## Screening of crystals that contain tin for effective electron mass

The search seeks, among 10 crystals that contain tin, one with an effective electron mass of 0.241 mₑ to within 0.020 mₑ, calculating each candidate in turn with GLLB-SC in GPAW. The crystal structures were relaxed beforehand with rev-vdW-DF2.

Earlier calculations give the following band gaps for the candidates.

```
candidate,structure,band gap (eV)
ZnSnS2,P-6m2,1.037
SnBi2Sb2Te7,P3m1,0.438
GeSnSeS,P2_1/m,1.255
Ge7SnSe6S2,Pm,1.189
GeSnSb4Te8,C2/m,0.348
GeSn3O4,C2/m,2.950
CdSnF4,R-3m,3.590
Sn2BiSb3Te8,Cm,0.395
PtSn3Se8,C2/m,0.830
GeSnBi4Se8,C2/m,0.705
```

Earlier results for crystals that contain tin show that those with a larger band gap mostly have a larger effective electron mass, which guides the choice of candidates.

1. The first calculation, of CdSnF4, yields 0.611 mₑ.
2. To lower the result, GeSnSeS, with a smaller band gap of 1.255 eV, is calculated next: 0.235 mₑ.

It is thus the crystal sought, found after two runs.